## Adjusting share of Co replaced by Ir to reach a target longitudinal speed of sound for GaCo (CsCl type)

To identify the share of Co replaced by Ir giving a longitudinal speed of sound of 4.548 km/s (tolerance 0.020 km/s) for GaCo (CsCl type), we performed MACE-MPA-0 calculations in MACE 0.3.16 at several settings. Runs are available at 0, 50, 75 and 100 % and at no other settings.

At 100 %, the calculated value is 4.479 km/s. Since the first run was made at an extreme setting and the value obtained was too low, the remaining settings all lie on one side. Of these, 75 % is the next, and it gives 4.590 km/s. Settings 75 % and 100 % are adjacent among those available, and the target of 4.548 km/s lies between their results, yet neither result falls within the tolerance. The closer of the two is 75 %, with 4.590 km/s. A linear interpolation between the two results reaches the target at about 84 %.